This search goes through 11 crystals of the Cu3Au type, calculating one maximum zone-centre phonon frequency without LO shift at a time with PBE in VASP, until one comes within 4.0 cm⁻¹ of 188.8 cm⁻¹.

The following table shows the known mean atomic mass of each candidate.

| candidate | mean atomic mass (u) |
|---|---|
| Co3Ir | 92.3 |
| ScPd3 | 91.1 |
| AuPd3 | 129.1 |
| NbMo3 | 95.2 |
| Ag3Sb | 111.3 |
| AuPt3 | 195.6 |
| Ni3Au | 93.3 |
| CrAl3 | 33.2 |
| TiRh3 | 89.1 |
| GaNi3 | 61.5 |
| Co3Ru | 69.5 |

We can narrow the search with a trend seen in earlier results for crystals of the Cu3Au type: those with a higher mean atomic mass mostly have a lower maximum zone-centre phonon frequency without LO shift.

The first candidate is Co3Ru, with a maximum zone-centre phonon frequency without LO shift of 223.8 cm⁻¹.

Too high. The next choice is NbMo3, with a higher mean atomic mass of 95.2 u, and it yields 240.7 cm⁻¹.

With NbMo3, the value moved away from the target. The rule of thumb does not hold here, which means the mean atomic mass is not all that counts. We continue. Since the result is above the target, we look for a higher mean atomic mass. AuPd3, at 129.1 u, gives 191.4 cm⁻¹.

The search ends here, as this crystal matches what we were looking for.